Identification of a crystal of prescribed maximum zone-centre phonon frequency without LO shift among crystals that contain molybdenum

Among 13 crystals that contain molybdenum, the one with a maximum zone-centre phonon frequency without LO shift of 271 cm⁻¹, within 20 cm⁻¹, was sought. The maximum zone-centre phonon frequency without LO shift was calculated for one candidate at a time with PET-OMAD-S in UPET 0.3.1.

The mean atomic mass of each candidate is already known and is listed below.

| candidate | structure | mean atomic mass (u) |
|---|---|---|
| TiMo3C4 | C2/m | 48.0 |
| WMoSi4 | P4/mmm | 65.4 |
| WMoSiC | Pmm2 | 80.0 |
| TiTa4Mo5 | P4/mmm | 125.1 |
| TaNbMoP3 | P-6 | 77.1 |
| HfMoN | P3m1 | 96.1 |
| AgMo3 | Pm-3n | 98.9 |
| ZrMoN2 | P-3m1 | 53.8 |
| TiMoN | Pmn2_1 | 52.6 |
| GaMo6Sb | Pm-3 | 95.9 |
| W5Mo2C7 | Cm | 85.4 |
| Al2Mo | Fmmm | 50.0 |
| Ta2ZnMo | Heusler | 130.8 |

The selection was guided by earlier results for crystals that contain molybdenum, in which a higher mean atomic mass is mostly accompanied by a lower maximum zone-centre phonon frequency without LO shift.

First, TaNbMoP3 was calculated, yielding a maximum zone-centre phonon frequency without LO shift of 381 cm⁻¹.

The target having been exceeded, GaMo6Sb was chosen for its higher mean atomic mass of 95.9 u. Its calculation gave 258 cm⁻¹.

With this, the sought crystal was found after two runs in total.